At which strain along [1-100] under uniaxial stress does the uniaxial stress of AlGa5As6 (P3m1) reach −0.8 GPa, within 0.2 GPa? Runs with PET-OMAD-S in UPET answer this. The available settings are -1.6, -0.8, +0.8 and +1.6 %. No other setting can be run.

First, −1.6 %: the run gives −1.6 GPa. It is known that more stretching needs more tensile stress. Because the current value is too low, the next run used −0.8 % and obtained −0.8 GPa. That result is within the tolerance, and the search stops after two runs.